We calculate the mean nearest-neighbour distance of AlGaO3 (R3c) with PBEsol in VASP 6.6.1 at several values of the biaxial strain in the (0001) plane, and stop when it reaches 1.8946 Å within 0.0020 Å. We restrict the search to -1.5, -0.75, 0, +0.75 and +1.5 %, since the setup allows runs at these settings only.

The first result is 1.8852 Å, at 0 %. The result so far is too low. Since stretching a crystal usually moves its atoms apart, the search moves to +1.5 %, which gives 1.9021 Å.

A linear estimate from the last two runs puts the target near +0.83 %. We run the nearest available setting, +0.75 %, and get 1.8935 Å. The result matches 1.8946 Å within the tolerance, and the search stops after three runs.